Calculations with LDA in SIESTA are used to find, among 14 crystals of three elements, a crystal with a maximum zone-centre phonon frequency without LO shift of 200 cm⁻¹, within 20 cm⁻¹. The candidates are treated one at a time. Values of the volume per atom, obtained in earlier calculations, are available for all candidates and are given below.

```
candidate     structure  volume per atom (Å³)
WMo3S8             Imm2                  16.9
In2AsP              R3m                  26.4
TiNb2Se6            R-3                  20.6
WMoO6              Pmm2                  13.5
Mg3AsP             Pmm2                  22.6
ScNiBi     half-Heusler                  19.0
LiTaO2         P6_3/mmc                   9.1
AlGaS3              R-3                  17.3
PbClF            P4/nmm                  19.3
GaInS2              R3m                  22.7
CuAgBr2            P3m1                  24.1
K2BaS2            P-3m1                  30.4
CdAgSb     half-Heusler                  22.6
CdSiO3              R-3                  10.1
```

Among crystals of three elements, a larger volume per atom has generally been found to accompany a lower maximum zone-centre phonon frequency without LO shift in earlier results. The selection of candidates is guided accordingly.

The calculation for WMoO6, taken first, gives 999 cm⁻¹. To lower the result, a candidate with a larger volume per atom is selected, namely K2BaS2 (30.4 Å³). It yields 211 cm⁻¹. The result matches the target of 200 cm⁻¹ within the tolerance, so this crystal is identified as the one sought.